The aim here is to find the strain along [100] under uniaxial stress at which the mean nearest-neighbour distance of Nb2CN (P4/mmm) reaches 2.209 Å, within 0.001 Å. Calculations with r2SCAN in VASP 6.6.1 provide the answer. Because runs can only be performed at 0, +1.5, +3 and +4.5 %, the question comes down to choosing among these settings.

A first calculation at 0 % yields 2.222 Å. The search began at the edge of the range, where the result turned out too high. That narrowed the options to settings on one side only, and the following run, with +1.5 %, gives 2.219 Å. The direction was right and the distance too short. Going on to +3 % gives 2.214 Å. Fitting a straight line to the last two points puts the target near +4.5 %. At +4.5 %, the nearest setting available, the result is 2.209 Å. This is within the tolerance of the target value, so no further runs are needed.

Here is the full set of runs, in the order in which they were performed.

| strain (%) | mean nearest-neighbour distance (Å) |
|---|---|
| 0 | 2.222 |
| 1.5 | 2.219 |
| 3 | 2.214 |
| 4.5 | 2.209 |